The search seeks, among 9 crystals that contain sodium, one with an elastic constant C33 of 156.0 GPa to within 10.0 GPa, calculating each candidate in turn with SevenNet-0 in SevenNet 0.13.0. The formation energy of each candidate, known from earlier calculations, is listed below.

```
candidate  structure  formation energy (eV/atom)
NaPF6            R-3                      -2.690
NaGdSeS          R3m                      -1.783
NaIF2           R-3m                      -1.701
Na2TaNbO6     P4/mmm                      -2.547
Na6BiAs        P-6m2                      -0.386
NaLiHg         P-6m2                      -0.188
KNaNb2O6          R3                      -2.445
Na2TaNbS6         R3                      -0.913
BaNaTi2O6     P4/mmm                      -2.693
```

For crystals that contain sodium, earlier results indicate that the elastic constant C33 mostly falls as the formation energy rises: a higher formation energy usually means a lower elastic constant C33. This informs the selection.

The first calculation, of KNaNb2O6, yields 182.0 GPa. The value is too high. NaIF2 is calculated next, because its formation energy of -1.701 eV/atom is higher. The result is 151.9 GPa. This crystal meets the criterion, and the search concludes after two runs.